The question is which strain along [001] under uniaxial stress gives Ni3C (Pnma) a density of 8.55 g/cm³, to within 0.01 g/cm³, and it is answered by PBEsol calculations in SIESTA. Calculations are available only at 0, +1.2, +2.4 and +3.6 %, so the answer has to be chosen from among these settings.

The search opens with a run at 0 %, which gives 8.64 g/cm³. As the value we have is too high, we use the fact that stretching a crystal usually lowers its density to decide where to go next. This points to +2.4 %, for which the calculation gives 8.58 g/cm³. A linear estimate based on the last two runs gives about +3.6 %. The nearest possible setting, +3.6 %, yields 8.54 g/cm³. This is within the tolerance, so the search ends here after three runs.